### Biaxial strain in the (010) plane needed for the target volume per atom of TiVSiGe (Pm)

This report tracks a search for the biaxial strain in the (010) plane that brings the volume per atom of TiVSiGe (Pm) to 14.491 Å³ within 0.020 Å³, using PET-MAD-S 1.6 in UPET. Only the settings -1.6, -0.8, 0, +0.8 and +1.6 % are available for runs.

We start at 0 % and obtain 14.390 Å³. The value so far is too low. Since stretching a crystal usually gives it more volume, the next run used +1.6 %, which gave 14.624 Å³. A straight line through the last two results meets the target at about +0.69 %, so we run at the nearest available setting, +0.8 %, and get 14.503 Å³. That lies within tolerance of the target of 14.491 Å³. The search ends after three runs.